The question is at which biaxial strain in the (001) plane the strain normal to the plane of FeNiB2 (Amm2) reaches 0.91 %, within 0.20 %, and MACE-MPA-0 calculations in MACE 0.3.16 are used to find it. Runs are only possible at -2.4, -1.2, +1.2 and +2.4 %, so the answer has to come from one of those settings.

The first run, at +2.4 %, gives -1.75 %.

Because a crystal that is stretched in a plane usually gets thinner across it, a result that is too low points toward -1.2 %. Running that setting gives 1.03 %. That is within the tolerance of the target, so the search stops here.